The goal is a volume per atom of 19.343 Å³ for Ag3Sn (Pmmn), with a tolerance of 0.020 Å³, and the setting we vary is the biaxial strain in the (001) plane. Each run is a PBE calculation in VASP. The set of possible runs is limited to -1.5, -0.75, 0, +0.75 and +1.5 %.

At 0 %, the first calculation comes out at 19.423 Å³. The current value is too high. It is known that stretching a crystal usually gives it more volume. Following that, the next setting is -1.5 %, with a result of 19.301 Å³. A straight line through the last two results hits the target at roughly -0.98 %. The nearest setting to that is -0.75 %, which gives 19.350 Å³. That meets the target of 19.343 Å³ within the tolerance. The search took three runs in total.